Target: a transverse speed of sound of 2.394 km/s ± 0.080 km/s. Candidates: 14 crystals of four elements. Method: PET-OMAD-S, UPET, one candidate per run. The candidates with their known mean atomic mass are as follows.

| candidate | structure | mean atomic mass (u) |
|---|---|---|
| La3Ge2N3O4 | I-4m2 | 56 |
| Ge4SnSe4S | C2/m | 76 |
| BaSrMg4Sb4 | C2/m | 81 |
| Sc4AlInN6 | C2/m | 34 |
| In3CuSb2Se2 | P-4m2 | 101 |
| ZnCdTeSe | R3m | 96 |
| Y2AlInN4 | P3m1 | 47 |
| SrTiGa2Pt2 | Imm2 | 111 |
| GaCu2BS4 | I-4 | 42 |
| BeCd2Te2S | I-4m2 | 87 |
| Nb2Cd3SbP3 | R3m | 82 |
| Mg2TiGeSe6 | R3 | 64 |
| GePbBi2Te5 | P1 | 148 |
| YScIn2N4 | R-3m | 52 |

Within crystals of four elements, the mean atomic mass and the transverse speed of sound have so far tended to move in opposite directions, those with a higher mean atomic mass mostly having a lower transverse speed of sound. This informs the selection.

1. First to be calculated is In3CuSb2Se2, with 1.765 km/s.
2. Too low. Moving to a lower mean atomic mass, the search takes BaSrMg4Sb4, whose mean atomic mass is 81 u, and obtains 2.346 km/s.

This is the crystal that was sought, and the search ends.